PBE calculations in Quantum ESPRESSO 7.5 are used to find at which share of Te replaced by S the mean nearest-neighbour distance of ZnTe (zinc blende) equals 2.458 Å, within 0.020 Å. Calculations can be carried out only at the following settings: 0, 25, 50, 75 and 100 %.

The first run, at 0 %, gives 2.676 Å. With the first run at the end of the available range and its result too high, all remaining candidates lie on one side. 50 % is tried next and gives 2.470 Å. This meets the target of 2.458 Å within the tolerance, and no further runs are needed after two runs.